Candidates from a set of 15 crystals that contain scandium are calculated in turn, with PBE in the unnamed code, until one has a degree of spin polarisation near the Fermi level within 4 % of 98 %. For each candidate, the volume per atom is already available from previous calculations.

```
candidate    structure  volume per atom (Å³)
Sc2Ni2Br3N3      P-6m2                 16.86
La2ScFeO6        P-6m2                 14.83
Sc2Fe3Ru3C2      P-4m2                 12.48
ScTaCo2         P4/mmm                 15.09
ScFeGe           P-62m                 16.00
La2ScFeO6       P4/mmm                 12.46
ScZr2V            Pmm2                 21.18
ScTaFe3Pt3       P-4m2                 14.70
ScHf2V            Pmm2                 20.69
Sc2Fe2N3Cl3      P-6m2                 15.94
Sc2CuPbO6        P-6m2                 12.85
Sc2Ni2I3N3       P-6m2                 19.21
ScFeO3            R-3c                  9.71
Sc2AlRuO6         I4/m                 10.39
Sc2V2SiGe         P4mm                 16.93
```

In earlier results for crystals that contain scandium, the volume per atom and the degree of spin polarisation near the Fermi level mostly move in opposite directions: a larger volume per atom comes with a lower degree of spin polarisation near the Fermi level. The search uses this. ScTaFe3Pt3 is calculated first and gives a degree of spin polarisation near the Fermi level of 85 %. This is too low, so a crystal with a smaller volume per atom is next: Sc2CuPbO6, with 12.85 Å³. It gives 32 %. The value for Sc2CuPbO6 went against the rule of thumb, away from the target. This shows that the volume per atom does not account for everything. The search carries on. To raise the value, a candidate with a smaller volume per atom is taken: ScFeO3, at 9.71 Å³. The result is 99 %. The result matches the target of 98 % within the tolerance. This crystal is the one looked for.